# The strain along [001] under uniaxial stress at which Sr2ZnBi2 (Ibam) reaches a set mean nearest-neighbour distance

The target is a mean nearest-neighbour distance of 3.0356 Å for Sr2ZnBi2 (Ibam), with a tolerance of 0.0005 Å. The setting varied is the strain along [001] under uniaxial stress. Each run uses PBE+D3 in CP2K. Calculations are available only at -1.2, 0, +1.2 and +2.4 %.

A first calculation at 0 % yields 3.0321 Å. A result that is too low calls for a change of setting. The change is chosen because stretching a crystal usually moves its atoms apart. +2.4 % is taken next. It yields 3.0399 Å.

A linear estimate gives about +1.1 %. The run is made at +1.2 %, as close as the settings allow. The result is 3.0358 Å. The target of 3.0356 Å is reached within the tolerance. The search ends after three runs.